At which biaxial strain in the (111) plane does the mean nearest-neighbour distance of ZnO (rock salt) reach 2.158 Å, within 0.002 Å? Calculations with SevenNet-l3i5 in SevenNet are used to find out. For this, the options are -2, -1, 0, +1 and +2 %, with nothing outside that list.

At -1 %, the first result is 2.161 Å. -2 % comes next, because the value is too high and stretching a crystal usually moves its atoms apart. This run gives 2.153 Å. The target of 2.158 Å lies between what -2 % and -1 % give, and those two are neighbours, so no setting remains to try. Neither result is within tolerance. The best available is -1 % with 2.161 Å, and linear interpolation suggests about -1.4 %.